**Finding the biaxial strain in the (0001) plane that gives MgAl2O4 (R3m) a wanted density**

The aim is to find the biaxial strain in the (0001) plane at which MgAl2O4 (R3m) has a density of 3.69 g/cm³, to within 0.01 g/cm³. Runs are made with PET-MAD-S 1.6 in UPET. Only the following settings can be run: -1.5, -1, -0.5 and 0 %.

The first run, at 0 %, gives 3.60 g/cm³. So far the result is too low. From physics we know that stretching a crystal usually lowers its density. Following that, the next run is at -1 %, which gives 3.66 g/cm³. From the last two results, a straight line meets the target at roughly -1.50 %. The run at -1.5 %, the closest available, gives 3.69 g/cm³. With this, the target 3.69 g/cm³ is met within the tolerance. The search is complete.